Among 12 crystals that contain calcium, one with an elastic constant C11 of 67 GPa is wanted. Results within 4 GPa count as a match. The elastic constant C11 comes from PET-MAD-S 1.6+D3(BJ) calculations in UPET, done for one candidate after another.

Earlier calculations give the volume per atom for every candidate. We collect them in the following table.

```
candidate           structure  volume per atom (Å³)
CaZrS3                    R32                 23.51
Ba3CaH8                 Pm-3m                 18.36
CaTiO3       cubic perovskite                 11.31
CaPb3I8                 P-3m1                 41.94
CaIn2Se4                  I-4                 28.59
Ca2AgSb               Heusler                 26.06
Ba3CaBr8                Pm-3m                 35.52
SrCaI2F2                 R-3m                 27.44
CsRb4Ca2As3            I4/mmm                 35.80
Cs5Ca2As3              I4/mmm                 38.36
SrCa2SbN               P4/mmm                 24.09
Ca2H2BrCl                P4mm                 17.86
```

We use a trend to guide the search. For crystals that contain calcium, earlier results link a larger volume per atom to a lower elastic constant C11 in most cases.

The first candidate is Ba3CaBr8. Its elastic constant C11 comes out as 55 GPa. This result is too low. So the next candidate should have a smaller volume per atom. I chose CaIn2Se4, with a volume per atom of 28.59 Å³. It gives 69 GPa. This crystal meets the target. No further candidates need to be checked.